At which biaxial strain in the (001) plane does Sc2AlN3 (Immm) reach a strain normal to the plane of 1.4 %, to within 0.1 %? This is settled by r2SCAN+rVV10 calculations run in VASP. Runs can be done at -3, -1.5, +1.5 and +3 % only.

First run at +1.5 %: −0.6 %.

With the value too low and the fact that a crystal that is stretched in a plane usually gets thinner across it, −1.5 % is the next setting to run. It yields 0.7 %.

A straight line through the last two runs reaches the target near −3.1 %. The nearest available setting is −3 %, which gives 1.4 %.

That is within tolerance, so the search stops here.